At what pressure does the volume per atom of SnSiO4 (Pmmm) come to 9.6 Å³, within 0.1 Å³? Calculations with PBE+D3(BJ) in CP2K provide the answer. I could run the calculations only at the following settings: 0, 5, 10 and 20 GPa.

The first run, at 0 GPa, gave 10.3 Å³.

It is known that pressure lowers the volume per atom. Because the current value was too high, this pointed to 5 GPa as the next setting, and the run there gave 10.1 Å³.

A straight line through the last two runs reaches the target at about 17.5 GPa. The nearest available setting is 20 GPa, and it gave 9.5 Å³.

This falls within the tolerance, and the search was complete.